### Determination of the biaxial strain in the (010) plane at which SnPb2Te2Se (Imm2) attains a specified volume per atom

The aim is to find the biaxial strain in the (010) plane at which SnPb2Te2Se (Imm2) has a volume per atom of 33.1 Å³, to within 0.1 Å³. Calculations were performed with CHGNet 0.3.0 using the chgnet package. Calculations are available only at the following settings: -1.6, -0.8, 0, +0.8 and +1.6 %.

At -0.8 %, the initial calculation yields 32.6 Å³.

As stretching a crystal usually gives it more volume, and the value obtained so far was too low, the search continued with +0.8 %. The result was 32.9 Å³.

From the last two points, a linear estimate puts the target at roughly +1.87 %. The nearest setting is +1.6 %, where the result is 33.1 Å³.

This value lies within the tolerance of the target, and the search stops after three runs.

All of the runs described in this section appear in the table below, ordered as they were performed.

| strain (%) | volume per atom (Å³) |
|---|---|
| -0.8 | 32.6 |
| 0.8 | 32.9 |
| 1.6 | 33.1 |